Searching crystals that contain selenium for a target band gap

This page records a search among 12 crystals that contain selenium for a band gap of 2.3 eV (tolerance 0.1 eV). Calculations were done one by one with HSE06 in VASP 6.6.1. From earlier calculations I have the formation energy for every candidate:

| candidate | structure | formation energy (eV/atom) |
|---|---|---|
| GaCdSbSe | R3m | -0.490 |
| MgZn3Se4 | Cc | -0.996 |
| ZnHgSeS | P3m1 | -0.554 |
| AlAgSe2 | I-42d | -0.776 |
| CdCu2GeSe4 | I-4 | -0.461 |
| GaCuSe2 | R-3m | -0.382 |
| Al4HgAs4Se | R3m | -0.577 |
| Ca6SeS5 | P-62m | -2.191 |
| GaAgHg2Se3S | Cm | -0.435 |
| Pt2SeS | P4_2 | -0.514 |
| GeSe2 | P4_12_12 | -0.250 |
| CdCu2GeSe2S2 | C2 | -0.495 |

The choice follows a trend seen earlier among crystals that contain selenium, where a higher formation energy mostly goes with a smaller band gap.

The first candidate is MgZn3Se4, and its band gap comes out as 2.6 eV.

Since the result is above the target, I picked Al4HgAs4Se, with a higher formation energy of -0.577 eV/atom. Its result is 1.9 eV.

Drawing a straight line through the last two results points to a formation energy near -0.816 eV/atom. I ran AlAgSe2, with -0.776 eV/atom, and got 2.3 eV.

That is close enough to 2.3 eV, so the search ends with this crystal.